This search looks among 9 crystals that contain gallium for one whose minimum direct gap is 2.93 eV within 0.10 eV, calculating candidates one by one with r2SCAN+D4 in VASP 6.6.1. All structures had previously been relaxed with PBEsol, a different method from the one used for the properties.

For each candidate, the mean atomic mass is already available, as shown in the following table.

| candidate | mean atomic mass (u) |
|---|---|
| Al2GaAs3 (Imm2) | 58.1 |
| AlGaSe3 (Cm) | 66.7 |
| AlGa2N3 (Imm2) | 34.7 |
| AlGaO3 (R3) | 28.9 |
| AlGaO3 (R3c) | 28.9 |
| Al5GaN6 (P3m1) | 24.1 |
| AlGaCu2O4 (P-3m1) | 36.0 |
| Ga2O3 (C2/m) | 37.5 |
| GaAlAs2 (R3m) | 61.6 |

Among crystals that contain gallium, a higher mean atomic mass has mostly gone with a smaller minimum direct gap in earlier results, which helped direct the search.

For the first candidate, GaAlAs2, the calculation gives 1.47 eV.

This is too low, so a crystal with a lower mean atomic mass comes next: Ga2O3, whose mean atomic mass is 37.5 u. It gives 2.97 eV.

After two runs, Ga2O3 gives 2.97 eV, which meets the target of 2.93 eV.